I want to know at which biaxial strain in the (11-20) plane the strain normal to the plane of AlGaAsP (R3m) comes to 0.676 %, within 0.060 %. To find out, I run GFN1-xTB calculations in tblite. For this question, I am limited to -1, -0.5, +0.5 and +1 %.

The first run, at +1 %, gives -0.614 %. My result is too low at this point. Since a crystal that is stretched in a plane usually gets thinner across it, the next setting should be +0.5 %. It gives -0.313 %. A straight line through the last two runs reaches the target at about -1.14 %. The nearest setting available is -1 %, which gives 0.678 %. That is close enough to the target of 0.676 %, and I stop after three runs.